Our task is to find the biaxial strain in the (001) plane at which GaSb (zinc blende) has a mean nearest-neighbour distance of 2.6654 Å, within 0.0010 Å. We shall do this by running PBEsol calculations in GPAW 26.7.0. Runs are possible at 0, +1, +2 and +3 %, and at no other settings in between or beyond these.

We begin at 0 %, which gives 2.6463 Å. So far the value is too low. Since stretching a crystal usually moves its atoms apart, the next setting to try is +1 %, which gives 2.6562 Å.

If we draw a straight line through the last two results, it meets the target at roughly +1.9 %. We therefore run at +2 %, the closest available setting, and get 2.6658 Å. This lies within the tolerance, so the search is finished after three runs.